The density of Al2AsP (Cm) versus the biaxial strain in the (001) plane, and where it meets the target

The question is at which biaxial strain in the (001) plane the density of Al2AsP (Cm) reaches 2.954 g/cm³, within 0.007 g/cm³. I answered it with calculations using PBE in GPAW 26.7.0. Settings other than -1.6, -0.8, 0, +0.8 and +1.6 % could not be run, so only those values are covered.

A first run at 0 % yields 2.989 g/cm³. Here the physics helps: stretching a crystal usually lowers its density. With the current value too high, the search moves to +1.6 %, giving 2.919 g/cm³. From a linear estimate through the last two runs, the target should be near +0.80 %. The closest available setting, +0.8 %, gives 2.954 g/cm³. That matches 2.954 g/cm³ within tolerance, so the search is done.